**The pressure at which Hf2TiO6 (Immm) reaches the lattice parameter c I was after**

Using MACE-MPA-0 in MACE, I looked for the pressure at which the lattice parameter c of Hf2TiO6 (Immm) equals 10.4451 Å to within 0.0060 Å. I could only run the calculations at 0, 2, 4 and 8 GPa, so the answer has to come from those settings.

My first run, at 0 GPa, gives 10.5563 Å. So far the value was too high. It is well established that pressure usually shortens the lattice parameters, so the next setting to try was 4 GPa, and it gave 10.4977 Å. A straight line through the last two runs reaches the target at about 7.6 GPa. The nearest setting available is 8 GPa, and it gives 10.4431 Å. So 8 GPa does it, giving 10.4431 Å. The search needed three runs.

For completeness, here are all the runs described above, in the order I made them.

\begin{tabular}{lr}
\hline
pressure (GPa) & c (Å) \\
\hline
0 & 10.5563 \\
4 & 10.4977 \\
8 & 10.4431 \\
\hline
\end{tabular}